Sought here is the share of Se replaced by S at which ZnSe (wurtzite) attains a lattice parameter c of 6.497 Å, within 0.020 Å, as calculated with SevenNet-0 in SevenNet. Calculations can only be run at 0, 25, 50, 75 and 100 %.

Starting at 0 %, the calculation yields 6.664 Å.

A value that is too high, from a first run at an extreme setting, leaves settings on one side only. Next in line was 25 %, which gave 6.576 Å.

A straight line through the last two runs reaches the target at about 47 %. The nearest available setting is 50 %, which gives 6.486 Å.

The target of 6.497 Å is met within the tolerance, and no further runs are needed.